## Adjustment of strain along [1-100] under uniaxial stress to meet a volume per atom specification for KNbO3 (R3m)

Target: a volume per atom of 12.95 Å³ for KNbO3 (R3m), within 0.01 Å³. The setting varied is strain along [1-100] under uniaxial stress, and the volume per atom is calculated with r2SCAN using the unnamed code. Runs are available only at -1.5, -0.75, 0 and +1.5 %.

First, at 0 %: 13.01 Å³.

The value so far is too high. Since stretching a crystal usually gives it more volume, the next run moves to −0.75 %, which gives 13.00 Å³.

Right direction, but short of the target. Going on to −1.5 % gives 12.95 Å³.

That is within tolerance of the target, so the search stops here.